# Tuning the mean nearest-neighbour distance of SiGe (zinc blende) by share of Si replaced by Sn

Question: at which share of Si replaced by Sn does the mean nearest-neighbour distance of SiGe (zinc blende) come to 2.40 Å, within 0.01 Å? I answer it with r2SCAN calculations in the unnamed code. Runs are possible at 0, 25, 50, 75 and 100 % only.

At 50 % the result is 2.49 Å.

That is above the target. I cannot yet tell the direction, so I run 100 % as well. Result: 2.65 Å.

A straight line through the last two runs reaches the target at about 22 %. The nearest setting available is 25 %, which gives 2.45 Å.

The last two points, joined by a straight line, put the target near 6 %. Closest available: 0 %. It gives 2.40 Å.

That is within the tolerance, so I stop here.